Question: which of 11 films with (001) faces that contain tungsten reaches a density of states near the Fermi level of 0.84 states/eV per atom, within 0.05 states/eV per atom? Candidates are taken one by one and calculated with PBEsol in the unnamed code. The table below collects the mean nearest-neighbour distance for every candidate, as found in earlier calculations.

```
candidate      crystal structure                     film  mean nearest-neighbour distance (Å)
TiIr2WO8(001)               Immm                    9.8 Å                               1.9405
Rh2WO6(001)             P4_2/mnm                    4.5 Å                               1.9163
WO2(001)                  rutile                    6.7 Å                               1.9242
AlW2(001)                   Fmmm                   13.1 Å                               2.6494
CuWO4(001)                  P2/c                    7.5 Å                               1.8152
TaNbW(001)                     –  10 Å, Ta at the surface                               2.7192
WSiGe(001)                     –   8 Å, Ge at the surface                               2.6098
NbWMo(001)                     –  10 Å, Mo at the surface                               2.6972
Nb2W(001)                      –  10 Å, Nb at the surface                               2.7310
AlWO4(001)                P2_1/c                   10.0 Å                               1.8599
WSi2(001)                      –   8 Å, Si at the surface                               2.5466
```

The choice is guided by a trend seen earlier for films with (001) faces that contain tungsten. Those with a larger mean nearest-neighbour distance mostly show a higher density of states near the Fermi level. We start with WSi2(001). Its density of states near the Fermi level comes out as 0.58 states/eV per atom. Below the target. Next is TaNbW(001), with a mean nearest-neighbour distance of 2.7192 Å, which is larger. The calculation gives 1.07 states/eV per atom. A linear estimate through the last two points gives a mean nearest-neighbour distance of about 2.6382 Å. The remaining crystal closest to that is AlW2(001), at 2.6494 Å. It comes out at 0.83 states/eV per atom. This crystal is the one that was looked for, so the search stops here.